Calculations with PBE+D3 in SIESTA are used to find the strain along [001] under uniaxial stress at which LaAlO3 (cubic perovskite) attains a band gap of 3.114 eV, to within 0.020 eV. Calculations are available only at the settings -3, -2, -1 and 0 %.

A first calculation at 0 % yields 3.482 eV. The value from the first run, made at the end of the available range, is too high. The search accordingly moves to the settings that remain on one side, beginning with -2 %, which gives 3.243 eV. Following a straight line through the two latest results leads to about -3.1 %. The nearest setting, -3 %, produces 3.121 eV. The result therefore matches the target of 3.114 eV within the tolerance, and no further runs are needed.